**Finding the pressure that gives Hf3C2 (P6_3/mmc) a chosen density**

The aim is to find the pressure at which the density of Hf3C2 (P6_3/mmc) reaches 12.52 g/cm³, within 0.02 g/cm³. Calculations with r2SCAN in VASP answer this. The calculations are available only at the following settings: 0, 1.5, 3 and 6 GPa.

A first calculation is made at 3 GPa. It yields 12.56 g/cm³.

The value obtained so far was too high. It is known that pressure raises the density. The next run therefore used 0 GPa, on the side this points to. It gave 12.32 g/cm³.

The runs at 0 GPa and 3 GPa enclose the target. The intermediate setting 1.5 GPa gives 12.44 g/cm³.

The settings 1.5 GPa and 3 GPa are adjacent in the available range. The target, 12.52 g/cm³, falls between their results. Neither result is within the tolerance, so no setting meets the target. The nearest result comes from 3 GPa and is 12.56 g/cm³. Linear interpolation between the two places the target at about 2.5 GPa.